# Dependence of the mean nearest-neighbour distance of BaCaMn2Bi4 (P4mm) on the biaxial strain in the (100) plane

I looked for the biaxial strain in the (100) plane at which the mean nearest-neighbour distance of BaCaMn2Bi4 (P4mm) reaches 3.083 Å, within 0.002 Å, by calculating it with SevenNet-l3i5 in SevenNet 0.13.0. Only -2, -1, 0, +1 and +2 % can be used as settings.

Starting at 0 %, I obtain 3.074 Å. I found the value to be too low. As stretching a crystal usually moves its atoms apart, the next setting to try was +1 %, and it gave 3.082 Å. This is within the tolerance of the target, so I stopped the search here.